## Which of the crystals of two elements meets a target minimum direct gap?

Among 10 crystals of two elements, we seek one with a minimum direct gap of 8.057 eV to within 0.200 eV, calculating the minimum direct gap with PBE0@PBE in GPAW for one candidate at a time. All structures had been optimised with PBEsol before the present calculations. The table below lists the previously known mean atomic mass of each candidate.

| candidate | structure | mean atomic mass (u) |
|---|---|---|
| SrO | P4/nmm | 52 |
| KI | rock salt | 83 |
| SnC | wurtzite | 65 |
| LiBr | rock salt | 43 |
| RbCl | rock salt | 60 |
| PbSe | rock salt | 143 |
| HfO2 | P4_2/nmc | 70 |
| ZnTe | P6_3mc | 96 |
| SiO2 | P4_12_12 | 20 |
| SiO2 | P6_422 | 20 |

Earlier results for crystals of two elements indicate that those with a higher mean atomic mass mostly have a smaller minimum direct gap, and this trend guides the choice of candidates. The first candidate, SrO, gives a minimum direct gap of 5.673 eV. The result is below the target, so SiO2 (P4_12_12), with a lower mean atomic mass of 20 u, is calculated next and gives 8.173 eV. The target is reproduced within the tolerance, and this crystal is accordingly selected.